**Screening of films that contain phosphorus for a target ionisation energy**

The question was which of 11 films that contain phosphorus would reach an ionisation energy of 5.853 eV, to within 0.020 eV. To answer it, the ionisation energy was calculated for one candidate after another with LDA, using Quantum ESPRESSO. Before these calculations, all structures had been relaxed with PBEsol. Before the search, the band gap of each candidate was collected from earlier calculations:

| candidate | crystal structure | film | band gap (eV) |
|---|---|---|---|
| AlGa4As4P(100) | I-4m2 | 8.0 Å | 0.935 |
| GaBP2(11-20) | P3m1 | 7.0 Å | 0.863 |
| Al5As3P2(100) | I-4m2 | 7.9 Å | 1.081 |
| Ga2PN(100) | Pmn2_1 | 7.0 Å | 1.848 |
| InP(110) | zinc blende | 16.6 Å | 0.842 |
| In2AsP(110) | – | 9 Å, P at the surface | 0.792 |
| Cd2PCl(11-20) | R3m | 8.6 Å | 0.917 |
| AlInSbP(11-20) | R3m | 8.4 Å | 0.864 |
| Ga3As2P(10-10) | – | 10 Å, P at the surface | 1.000 |
| ZnGeAsP(11-20) | R3m | 7.8 Å | 0.353 |
| Al4GaP5(11-20) | R3m | 7.7 Å | 1.232 |

Since earlier results for films that contain phosphorus mostly paired a larger band gap with a higher ionisation energy, this was used to decide which candidate to try.

The first calculation was for ZnGeAsP(11-20), and the result was 5.263 eV. The value was too low. The next candidate therefore had a larger band gap: Al4GaP5(11-20), with 1.232 eV, which gave 5.848 eV. This identified the crystal that had been sought, so no more candidates were checked.